### Finding the biaxial strain in the (001) plane that gives Al3GaO6 (Pm) the wanted volume per atom

The task is to find out at which biaxial strain in the (001) plane the volume per atom of Al3GaO6 (Pm) equals 9.760 Å³, within 0.020 Å³, using calculations with PBEsol in VASP. We can only run the calculations at the following settings: 0, +0.8, +1.6 and +2.4 %. Values in between are not available.

At +1.6 %, the first calculation gives 9.667 Å³. So far the value is too low. Here some physics helps: stretching a crystal usually gives it more volume. Following that, we try +2.4 % and get 9.772 Å³. This falls within the tolerance, so the search is finished.